Which biaxial strain in the (0001) plane brings the volume per atom of Sn2Sb2Te5 (R3m) to 33.79 Å³, within 0.06 Å³? rev-vdW-DF2 calculations in VASP are made at several settings to find out. Runs are available only at -1, 0, +1 and +2 %.

At 0 %, the first result is 33.28 Å³. So far the value was too low. The next setting, +1 %, lies on the side indicated by the fact that stretching a crystal usually gives it more volume. Its result was 33.60 Å³. A linear estimate from the last two results puts the target near +1.6 %. The closest setting is +2 %, which gives 33.92 Å³. Settings +1 % and +2 % are neighbours, and the target of 33.79 Å³ lies between their results. Neither result falls within the tolerance. The closest is +2 %, with 33.92 Å³. A linear interpolation between the two reaches the target at about +1.6 %.